The aim is to find, among 11 crystals that contain hydrogen, a crystal with a band gap of 4.199 eV within 0.200 eV. Candidates are calculated one after another with PBE in Quantum ESPRESSO.

For each candidate, the formation energy is already available from earlier calculations.

| candidate | structure | formation energy (eV/atom) |
|---|---|---|
| RbNaH2 | P4/mmm | -0.0835 |
| CaHClO | P6_3mc | -2.1494 |
| ZrGeH3 | Cmcm | -0.2515 |
| NaCuH2O2 | P-4m2 | -0.8356 |
| Ca2PbH6 | P-3m1 | -0.2050 |
| MgWH2O5 | P-1 | -1.9545 |
| HfH2 | fluorite | -0.4787 |
| TiCrH | Amm2 | -0.0554 |
| AlH3O3 | P2_12_12_1 | -1.7280 |
| CaMgFeH6 | F-43m | -0.4099 |
| Mg2WMoH4O10 | P1 | -1.9296 |

The choice here is guided by earlier results for crystals that contain hydrogen: a higher formation energy mostly comes with a smaller band gap.

We start with TiCrH, which gives 0.000 eV.

The result lies below the target. The next candidate therefore has a lower formation energy: Mg2WMoH4O10, at -1.9296 eV/atom, which gives 4.153 eV.

That matches the target of 4.199 eV, so this is the crystal that was sought.